For GaAs (zinc blende), we look for the share of Ga replaced by Al that gives a band gap of 0.850 eV within 0.050 eV. Each run is a calculation with PBE in GPAW. Each run must use one of the following settings: 25, 50, 75 and 100 %.

A first calculation is made at 75 %. The result is 1.031 eV. This is too high. Since a single run does not show in which direction to proceed, a second run is made at 25 %. It gives 0.525 eV. A straight line through the last two runs reaches the target at about 57 %. The nearest available setting is 50 %, which gives 0.851 eV. Since this is within the tolerance, the search is complete.